The task is to find the isotropic strain that brings the pressure of PtTe2 (P-3m1) to -2.2 GPa, within 0.4 GPa. Each run is a calculation with PBE+D3(BJ) in the unnamed plane-wave code. The choice of setting is limited. A run can be made at -3, -2, -1.5, -0.5, +0.5, +1, +1.5, +2, +2.5 and +3 % only.

The first run, at -1.5 %, gives 4.0 GPa. So far the result is too high. It is known that compressing the lattice raises the pressure. The search therefore moves to +2 %. The value there is -3.9 GPa.

The results at -1.5 % and +2 % bracket the target. We choose +1 %, which lies between them. The value is -2.1 GPa. The target of -2.2 GPa is thus met. The search required three runs.